My question here is which of 15 crystals of space group R3 that contain oxygen reaches a band gap of 1.3 eV, with a tolerance of 0.2 eV. I answered it by calculating candidates one after another with r2SCAN in GPAW. For each candidate I already have the formation energy from previous calculations, which the following table lists.

```
candidate   formation energy (eV/atom)
LaYAl2O6                       −3.3244
KNaSb2O6                       −1.7945
TiV2RuO6                       −2.3867
TiRu2BiO6                      −1.5359
BaScNbPbO6                     −2.9672
CsKGeH6O6                      −1.4019
InCuSi2O6                      −2.1027
MgHfCdGeO6                     −2.4983
ScAl2InO6                      −3.0029
La2LuInO6                      −3.1859
Zn2CdO3                        −1.4419
Hf2InCuO6                      −2.6530
InCuSn2O6                      −1.5486
LaLuScAlO6                     −3.5119
InCuGeSnO6                     −1.5165
```

Among crystals of space group R3 that contain oxygen, a higher formation energy has mostly gone together with a smaller band gap in earlier results, and I let this guide my choice.

A first calculation, for La2LuInO6, gives 4.0 eV. Too high. The next choice is therefore InCuSi2O6, with a higher formation energy of −2.1027 eV/atom. Its result is 0.6 eV. From the last two results, a linear estimate gives a formation energy of about −2.3257 eV/atom for the target. The candidate left with the closest formation energy is TiV2RuO6 (−2.3867 eV/atom), and it gives 0.2 eV. The result for TiV2RuO6 moved away from the target, contrary to the rule of thumb, so the formation energy is evidently not all that matters. I continue the search nonetheless. As the value is too low, I went on to Hf2InCuO6, whose formation energy of −2.6530 eV/atom is lower. The calculation gives 1.4 eV. This crystal is the one sought, and four runs were enough to find it.